Out of 11 crystals that contain molybdenum, we wanted the one whose mean nearest-neighbour distance is 2.18 Å, give or take 0.04 Å. Each candidate was calculated in turn with r2SCAN, using the unnamed code.

Before starting, we already had the mean atomic mass for all candidates, given in the following table.

| candidate | mean atomic mass (u) |
|---|---|
| Ba2TiMoO6 (Fm-3m) | 51.45 |
| WMoSiGe (Pmm2) | 95.13 |
| ReMoO6 (P4/mmm) | 47.27 |
| Nb4WMo5 (P4/mmm) | 103.52 |
| Ta2WMoN4 (Pmm2) | 87.21 |
| WMoO6 (P4/nmm) | 46.97 |
| TaIr2Mo5 (P-4m2) | 130.64 |
| TiTa4Mo5 (P4/mmm) | 125.14 |
| WMoO6 (P4/n) | 46.97 |
| WMoSi4 (C2/m) | 65.36 |
| Co3Ru3WMo (Pm) | 94.97 |

For crystals that contain molybdenum, earlier results suggest a trend: the mean atomic mass and the mean nearest-neighbour distance tend to rise together, so those with a higher mean atomic mass mostly have a larger mean nearest-neighbour distance. This guides which one to pick.

For the first run I took WMoSiGe, and the result is 2.53 Å. The result is above the target. I therefore moved to a crystal with a lower mean atomic mass, namely WMoSi4 (65.36 u), which gives 2.59 Å. The result for WMoSi4 moved away from the target, against the rule of thumb, so the mean atomic mass is not all that counts. The search goes on. To bring the value down, WMoO6 (P4/nmm) is calculated next, with a lower mean atomic mass of 46.97 u. It yields 1.80 Å. The last two results, joined by a straight line, reach the target at a mean atomic mass near 55.82 u. Ba2TiMoO6 is the nearest remaining candidate, at 51.45 u, and comes out at 2.17 Å. This is close enough to the target of 2.18 Å, so the search ends here, after four runs.